Finding the pressure that sets the volume per atom of HfSi2 (Cmcm)

For HfSi2 (Cmcm) we seek the pressure that brings its volume per atom to 16.31 Å³, allowing a tolerance of 0.04 Å³. The calculations are run with PBE in the unnamed plane-wave code. We are restricted to the settings 0, 0.9, 2.1, 4.5 and 9 GPa, since runs are possible at these and at no others.

We begin at 0 GPa and obtain 16.39 Å³. Our value is too high at this stage. Since pressure lowers the volume per atom, the next setting to try is 2.1 GPa, and it gives 16.13 Å³. A linear estimate from the last two runs puts the target at roughly 0.65 GPa. The nearest setting we can use is 0.9 GPa, and there the result is 16.28 Å³. This lies within the tolerance, so we are finished after three runs.